The question was at which share of Ni replaced by Co the volume per atom of LaZnNi4 (P-6m2) reached 14.943 Å³, within 0.010 Å³. We answered it with PET-OMat-S calculations in UPET 0.3.1. We could run the calculations at 0, 12.5, 50, 75 and 100 % and at no other settings.

We started at 12.5 %. The result was 14.845 Å³.
This was too low. With one run only, the direction was unknown. A run at 0 % gave 14.825 Å³.
From the last two runs, a straight line gave about 74 %. We took 75 %, the closest available. It gave 15.012 Å³.
The linear estimate from the last two runs was about 47 %. The nearest setting we could use was 50 %. There the value was 14.946 Å³.
That fell within the tolerance. No further run was needed.